The question is which biaxial strain in the (010) plane gives ZrTiSi4 (F222) a strain normal to the plane of -0.37 %, within 0.04 %. It is answered by calculations with PBEsol, carried out in GPAW 26.7.0. Calculations are available only at the following settings: -1.6, -0.8, +0.8 and +1.6 %.

The first setting tried is +0.8 %, and the value there is -0.20 %. Because a crystal that is stretched in a plane usually gets thinner across it, a value that is too high points the search towards +1.6 %, where the result is -0.39 %. As this falls within the tolerance, the search is complete.